A search over crystals of space group P4/nmm for a set density

Exercise: which of 10 crystals of space group P4/nmm has a density of 6.190 g/cm³, within 0.400 g/cm³? The density is calculated with PBE in VASP, one candidate at a time. For every candidate we already know the mean atomic mass. The table gives it.

<table>
<tr><th>candidate</th><th>mean atomic mass (u)</th></tr>
<tr><td>GdRuAsO</td><td>87</td></tr>
<tr><td>Os2Bi</td><td>196</td></tr>
<tr><td>Se</td><td>79</td></tr>
<tr><td>PbH2</td><td>70</td></tr>
<tr><td>ZrMo2C2</td><td>61</td></tr>
<tr><td>Sr2P</td><td>69</td></tr>
<tr><td>Hf2Pb</td><td>188</td></tr>
<tr><td>Sn4Se3</td><td>102</td></tr>
<tr><td>ZrTiN</td><td>51</td></tr>
<tr><td>WC</td><td>98</td></tr>
</table>

Among crystals of space group P4/nmm, a higher mean atomic mass mostly goes with a higher density. This is known from earlier results, and it guides our choice.

1. The search begins with ZrMo2C2, which gives 7.859 g/cm³.
2. Too high. We move to a lower mean atomic mass and choose ZrTiN (51 u). This gives 5.973 g/cm³.

This crystal meets the target of 6.190 g/cm³. We stop after two runs.